At which biaxial strain in the (001) plane does the density of BaSrTe2O6 (Pm) come to 5.26 g/cm³, within 0.02 g/cm³? We answer this with SevenNet-l3i5+D3(BJ) calculations in SevenNet. Calculations are available only at 0, +1, +2 and +3 %.

Starting at 0 %, we obtain 5.46 g/cm³.

The value so far is too high. Since stretching a crystal usually lowers its density, the next run used +1 %, which gave 5.39 g/cm³.

The linear estimate from the last two runs places the target near +2.9 %. We run at +3 %, the closest available setting, and obtain 5.23 g/cm³.

Since the results at +1 % and +3 % bracket the target, we run at +2 %, between the two, and obtain 5.31 g/cm³.

Although 5.26 g/cm³ falls between the results for the adjacent settings +2 % and +3 %, neither lies within the tolerance. The closest result is 5.23 g/cm³, from +3 %. A linear estimate between the two places the target at about +2.6 %.

The runs described above are listed below in the order in which they were made.

| strain (%) | density (g/cm³) |
|---|---|
| 0 | 5.46 |
| 1 | 5.39 |
| 3 | 5.23 |
| 2 | 5.31 |